## Finding a crystal with a chosen maximum zone-centre phonon frequency without LO shift among crystals that contain vanadium

We have 17 crystals that contain vanadium. We want one with a maximum zone-centre phonon frequency without LO shift of 444 cm⁻¹, give or take 20 cm⁻¹. Each candidate is calculated in turn, using LDA in SIESTA. The table below lists the volume per atom for each candidate. These values come from earlier calculations.

```
candidate     structure  volume per atom (Å³)
VWN2              P-3m1                  9.07
VRuSi      half-Heusler                 14.92
VPBr              P-6m2                 17.03
TaV3C4            P-6m2                 10.90
VO2              rutile                  9.39
VPd              P4/mmm                 13.29
TiV2        cubic Laves                 14.05
V3W               Fm-3m                 13.35
VN            rock salt                  8.35
VTe2          CdI2 type                 23.52
TiVN2             P-3m1                  8.89
TiV2Si6            C222                 12.67
VFeSb      half-Heusler                 15.40
VIrSi      half-Heusler                 15.16
NbVN2             P-3m1                  9.42
VSi                Cmmm                 12.36
V4CN3              Cmmm                  8.42
```

Among crystals that contain vanadium, a larger volume per atom mostly goes with a lower maximum zone-centre phonon frequency without LO shift. This guides our choice.

We begin with V4CN3. Its calculated maximum zone-centre phonon frequency without LO shift is 737 cm⁻¹.

Too high, so the next pick has a larger volume per atom. That is VRuSi, at 14.92 Å³, and it comes out at 299 cm⁻¹.

Draw a straight line through the last two results. It puts the target at a volume per atom of about 12.77 Å³. Of the candidates left, TiV2Si6 comes nearest, at 12.67 Å³. It gives 435 cm⁻¹.

That is our crystal. In total we made three runs.